Minimum direct gap across crystals that contain germanium and choice of a crystal with the wanted value

Using VASP with G0W0@PBEsol, the minimum direct gap was computed candidate by candidate to find which of 11 crystals that contain germanium comes to 1.6 eV within 0.2 eV. The geometries used here come from an earlier relaxation with PBEsol. The mean atomic mass is already known for every candidate and is listed below.

| candidate | structure | mean atomic mass (u) |
|---|---|---|
| SiGe2 | Imm2 | 57.8 |
| SiGe | P-6m2 | 50.4 |
| SiGe | P2_1/m | 50.4 |
| ZrPtGe | half-Heusler | 119.6 |
| CsGeBr3 | R3m | 89.1 |
| Si5Ge3 | P-43m | 44.8 |
| SiGeN2O | P2_1 | 28.9 |
| Si3GeO8 | C2/m | 23.7 |
| Hf2GeSnO8 | P2/m | 56.4 |
| Si3GeC4 | P3m1 | 25.6 |
| SiGe3O8 | R-3 | 31.2 |

Since, for crystals that contain germanium, a higher mean atomic mass has mostly been found together with a smaller minimum direct gap, this trend served as a guide for the choice.

The search opens with Hf2GeSnO8, whose minimum direct gap comes out at 3.7 eV. Too high. A crystal with a higher mean atomic mass is chosen, CsGeBr3 (89.1 u), and gives 1.1 eV. Since the value is below the target, the next choice is SiGe2, whose mean atomic mass is lower at 57.8 u. The result is 1.5 eV. This matches 1.6 eV within the tolerance, and the search ends with this crystal.